## Determination of the biaxial strain in the (0001) plane that gave K5AgS3 (P-62m) the wanted minimum direct gap

For K5AgS3 (P-62m), the biaxial strain in the (0001) plane was sought at which the minimum direct gap equalled 1.30 eV to within 0.01 eV. All runs used PBE in GPAW 26.7.0. All calculations used structures previously relaxed at the PBEsol level. Runs were possible only at -3, -1.5, 0, +1.5 and +3 %.

Run one was done at 0 % and gave 1.25 eV. This was too low. With only one run, the direction was not yet known, so a second run was made at +3 %. It gave 1.15 eV.

By linear estimate from the two latest runs, the target lay near -1.5 %. The next run used -1.5 % and gave 1.29 eV. That value lay within the tolerance, and the search was closed.